The aim is to find the pressure at which GeSn4Te3S2 (I4mm) has a lattice parameter c of 30.436 Å, to within 0.030 Å. The runs use r2SCAN in VASP. The available settings are 0, 0.5, 1 and 1.5 GPa, and no others.

The search begins at 0 GPa, with a result of 30.993 Å. So far the result is too high. We know that pressure usually shortens the lattice parameters. That points to 1 GPa, which gives 30.598 Å.

A straight line through the last two runs reaches the target at about 1.41 GPa. The nearest available setting is 1.5 GPa, which gives 30.430 Å. Close enough to the target of 30.436 Å. The search ends after three runs.

All runs described above, in the order they were made:

```
pressure (GPa)   c (Å)
0               30.993
1               30.598
1.5             30.430
```